Among 10 crystals of space group I-4m2, I searched for one with a minimum direct gap of 0.682 eV, within 0.050 eV. The calculations used WC in Quantum ESPRESSO 7.5, one candidate per run. The structures were not relaxed with the method used here. That step was done with PBEsol.

For all candidates, the mean atomic mass is known beforehand:

```
candidate   mean atomic mass (u)
Zn2Cd3TeS4                 72.38
Mg4CdO5                    28.96
HfSi2GeO8                  36.27
Al5Sb3As2                  65.00
Si4GeC5                    24.50
ZrHfGe2O8                  45.25
Ga2InP3                    57.86
Cd2HgSeS2                  94.75
Be2Cd3TeS4                 61.11
Mg2Cd3TeS4                 64.17
```

Among crystals of space group I-4m2, a higher mean atomic mass mostly goes with a smaller minimum direct gap. That is what earlier results show. It guided my choice here.

The search began with Ga2InP3. That gives 1.076 eV.

The value is too high. Next came Al5Sb3As2, with a higher mean atomic mass of 65.00 u. That gives 0.697 eV.

That settles it, after two runs in total.